Which of 11 crystals that contain hafnium has a formation energy of -3.8058 eV/atom, within 0.1000 eV/atom? We calculate the formation energy with r2SCAN in VASP, one candidate at a time. The table lists the mean nearest-neighbour distance for each candidate. These values come from earlier calculations.

<table>
<tr><th>candidate</th><th>structure</th><th>mean nearest-neighbour distance (Å)</th></tr>
<tr><td>HfPtSi2</td><td>Pmma</td><td>2.54</td></tr>
<tr><td>ZrHfGe2O8</td><td>Amm2</td><td>1.93</td></tr>
<tr><td>KLaHfTiO6</td><td>F-43m</td><td>2.14</td></tr>
<tr><td>Hf3SnO8</td><td>P2</td><td>2.03</td></tr>
<tr><td>HfNbN2</td><td>C2/m</td><td>2.19</td></tr>
<tr><td>HfIn2Cu2SnO8</td><td>Imm2</td><td>2.04</td></tr>
<tr><td>HfCu2</td><td>I4/mmm</td><td>2.63</td></tr>
<tr><td>ZrHfN2</td><td>P4/nmm</td><td>2.24</td></tr>
<tr><td>HfTiCN</td><td>I-4m2</td><td>2.20</td></tr>
<tr><td>ZrHf3O8</td><td>P-4m2</td><td>2.06</td></tr>
<tr><td>HfTaC2</td><td>P4/mmm</td><td>2.26</td></tr>
</table>

For crystals that contain hafnium, a larger mean nearest-neighbour distance mostly means a higher formation energy. We use this to choose the next candidate.

We start with KLaHfTiO6. The result is -3.4503 eV/atom.

Above the target. Next candidate: ZrHf3O8, with a smaller mean nearest-neighbour distance of 2.06 Å. Result: -3.8522 eV/atom.

So this is the crystal we were looking for.